## Searching among crystals of four elements for a target minimum direct gap

Which of 13 crystals of four elements has a minimum direct gap of 1.342 eV, within 0.060 eV? To find out, the minimum direct gap was calculated for one candidate after another with r2SCAN+D3(BJ) in VASP 6.6.1. Prior to the calculations reported here, each structure was relaxed with PBE+D3(BJ).

The table below gives the mean atomic mass of every candidate, which was known beforehand.

<table>
<tr><th>candidate</th><th>structure</th><th>mean atomic mass (u)</th></tr>
<tr><td>MgCdSn2O4</td><td>Pm</td><td>54.77</td></tr>
<tr><td>GaB3P2N2</td><td>Imm2</td><td>24.01</td></tr>
<tr><td>CuBiPCl</td><td>P3m1</td><td>84.74</td></tr>
<tr><td>KBH8O7</td><td>P-1</td><td>10.00</td></tr>
<tr><td>GaAgH4O4</td><td>P2/m</td><td>24.56</td></tr>
<tr><td>Sb2As2Te3Se3</td><td>Cm</td><td>101.31</td></tr>
<tr><td>K4SrSe2F2</td><td>P4/mmm</td><td>48.88</td></tr>
<tr><td>Bi2Sb4Te3Se6</td><td>C2/m</td><td>117.44</td></tr>
<tr><td>Bi2Sb2Se3S3</td><td>R3m</td><td>99.46</td></tr>
<tr><td>In4TeSeS2</td><td>P3m1</td><td>91.25</td></tr>
<tr><td>Bi2Sb2Te3S3</td><td>R3m</td><td>114.05</td></tr>
<tr><td>AlB5P2N4</td><td>Amm2</td><td>16.58</td></tr>
<tr><td>HgPbTeSe</td><td>R3m</td><td>153.59</td></tr>
</table>

For crystals of four elements, earlier results suggest that a higher mean atomic mass usually goes with a smaller minimum direct gap. This trend helped to decide which candidate to try next. For the first candidate, Bi2Sb2Te3S3, the minimum direct gap is 0.486 eV. Since the result is too low, I moved to CuBiPCl, whose mean atomic mass is lower at 84.74 u, and this gives 1.326 eV. This is close enough to 1.342 eV to meet the tolerance, so this crystal is the one that was wanted.